This search aims to find the pressure at which KI (rock salt) attains a volume per atom of 40.23 Å³, to within 0.60 Å³, using PBE calculations in CP2K 2026.2. Only the settings 0, 2, 4, 6 and 8 GPa were available for the calculations, and any answer must be drawn from them.

The search opens with a run at 0 GPa, which gives 45.83 Å³. The value so far was too high. Because pressure lowers the volume per atom, the next run used 2 GPa, which gave 40.32 Å³. That is close enough to the target of 40.23 Å³, and the search is complete after two runs.